Sought is the pressure at which Sr3Hf2O7 (I4/mmm) has a volume per atom of 14.186 Å³ (within 0.030 Å³). Calculations with PBEsol in VASP 6.6.1 are used for this. The runs are restricted to 0, 1.5, 3, 4.5 and 6 GPa.

The first run is made at 0 GPa, and 14.456 Å³ is obtained. It is known that pressure lowers the volume per atom. With the current value too high, the search was therefore moved to 3 GPa, which gave 14.176 Å³. The result lies close enough to the target, and no further runs are needed. In total, two runs were made.